We searched for the biaxial strain in the (110) plane that brought the strain normal to the plane of AlPd (CsCl type) to -0.73 %, within 0.09 %, using PBE calculations performed with VASP. The grid of settings comprised -1, -0.5, +0.5 and +1 % only.

Starting at +0.5 %, we obtained -0.46 %.

Because a crystal that is stretched in a plane usually gets thinner across it, and the result up to that point was too high, +1 % was chosen next. It gave -0.91 %. Between +0.5 % and +1 %, two adjacent settings, the results enclosed the target of -0.73 %, but neither came within the tolerance. The closer of the two was +1 %, which gave -0.91 %. By linear interpolation, the target would be reached at about +0.80 %.